Search among crystals that contain nickel by formation energy

Among 13 crystals that contain nickel, a crystal with a formation energy of −0.37 eV/atom within 0.06 eV/atom is sought. The formation energy is calculated for one candidate at a time, with AM05 in SIESTA. Earlier calculations give the mean nearest-neighbour distance of every candidate, as listed in the following table.

\begin{tabular}{lr}
\hline
candidate & mean nearest-neighbour distance (Å) \\
\hline
NiCu3 (Cu3Au type) & 2.491 \\
AlIn3Ni2 (Cmmm) & 2.530 \\
Ni2Pt4Si3 (Amm2) & 2.386 \\
NiSi (P2\_13) & 2.339 \\
TiNi8Si6Ge (R3) & 2.344 \\
NbNiSi (half-Heusler) & 2.431 \\
Al2CoNi (Heusler) & 2.467 \\
NiPO3 (R3m) & 1.739 \\
Al4Ni3Rh (P4/mmm) & 2.489 \\
BaSrNiMoO6 (F-43m) & 2.112 \\
NiW2 (fluorite) & 2.469 \\
Li3Ni2SbO6 (C2/m) & 2.070 \\
CoNi3SiGe3 (Pm) & 2.313 \\
\hline
\end{tabular}

Among crystals that contain nickel, a larger mean nearest-neighbour distance has mostly gone with a higher formation energy in earlier results. The choice of candidate is guided by this.

The first candidate is NiPO3, with a calculated formation energy of −0.94 eV/atom. As the last value lies below the target, Li3Ni2SbO6, with a larger mean nearest-neighbour distance of 2.070 Å, follows. It yields −1.42 eV/atom. For Li3Ni2SbO6, the result departs from the target, against the expected tendency. This shows that more than the mean nearest-neighbour distance is involved. The search proceeds. A larger mean nearest-neighbour distance is sought because the last value is too low. The candidate Ni2Pt4Si3 (2.386 Å) is taken and gives −0.64 eV/atom. A straight line through the last two results puts the target at a mean nearest-neighbour distance of about 2.495 Å. Of the remaining candidates, NiCu3 comes nearest (2.491 Å) and gives 0.03 eV/atom. A linear estimate from the last two results places the target at a mean nearest-neighbour distance near 2.428 Å. The closest remaining candidate is NbNiSi, at 2.431 Å, which yields −0.41 eV/atom. This crystal is therefore the one sought, and the search ends after five runs.